At which shear strain between [1-100] and [11-20] does the mean nearest-neighbour distance of Sb2Te3 (R-3m) come to 3.0203 Å, within 0.0010 Å? Calculations with LDA, run in VASP, are used to answer this. Runs are restricted to the settings 0, +1.2, +2.4 and +3.6 %.

At +3.6 %, the first result is 3.0014 Å.

The result from the first run, made at one end of the settings, is too low. The search is thus confined to one side, and +2.4 % follows. The value obtained is 3.0076 Å.

A straight line through the two latest results meets the target at about -0.1 %. The setting 0 % is taken as nearest and gives 3.0209 Å.

The target is reached within the tolerance, and the search is stopped.

The table below lists the runs described above, in the sequence in which they were performed.

| strain (%) | mean nearest-neighbour distance (Å) |
|---|---|
| 3.6 | 3.0014 |
| 2.4 | 3.0076 |
| 0 | 3.0209 |